Which of 10 films with (110) faces that contain oxygen has a minimum direct gap of 2.6 eV, within 0.1 eV? This is answered by calculating the minimum direct gap of one candidate at a time, with PBEsol in VASP. The following table collects the mean nearest-neighbour distance of the candidates, as found in earlier calculations.

```json
[
  {"candidate": "ZnO(110)", "crystal structure": "zinc blende", "film": "11.3 Å", "mean nearest-neighbour distance (Å)": 1.9333},
  {"candidate": "SnO2(110)", "crystal structure": "rutile", "film": "13.5 Å", "mean nearest-neighbour distance (Å)": 2.0331},
  {"candidate": "Ti2N2O(110)", "crystal structure": "Cmc2_1", "film": "10.3 Å", "mean nearest-neighbour distance (Å)": 1.8219},
  {"candidate": "BaO2(110)", "crystal structure": "I4/mmm", "film": "10.7 Å", "mean nearest-neighbour distance (Å)": 1.8654},
  {"candidate": "CaV2O6(110)", "crystal structure": "C2/m", "film": "13.7 Å", "mean nearest-neighbour distance (Å)": 1.7605},
  {"candidate": "HfTiO4(110)", "crystal structure": "Pmc2_1", "film": "3.6 Å", "mean nearest-neighbour distance (Å)": 1.8678},
  {"candidate": "HfSiO4(110)", "crystal structure": "I4_1/amd", "film": "4.7 Å", "mean nearest-neighbour distance (Å)": 1.7282},
  {"candidate": "ZrO2(110)", "crystal structure": "I4_1/amd", "film": "5.7 Å", "mean nearest-neighbour distance (Å)": 1.9633},
  {"candidate": "HfSnO4(110)", "crystal structure": "I4_1md", "film": "9.6 Å", "mean nearest-neighbour distance (Å)": 2.0089},
  {"candidate": "Mg2ZnCdO4(110)", "crystal structure": "P4mm", "film": "8.8 Å", "mean nearest-neighbour distance (Å)": 2.0944}
]
```

Among films with (110) faces that contain oxygen, earlier results suggest that the minimum direct gap mostly falls as the mean nearest-neighbour distance rises. The search uses this to choose the next candidate.

For the first candidate, Ti2N2O(110), the calculation gives 2.2 eV.

Too low, so the next choice is CaV2O6(110), whose mean nearest-neighbour distance is smaller (1.7605 Å). The result is 2.6 eV.

This crystal fits the search, and no further candidates are needed.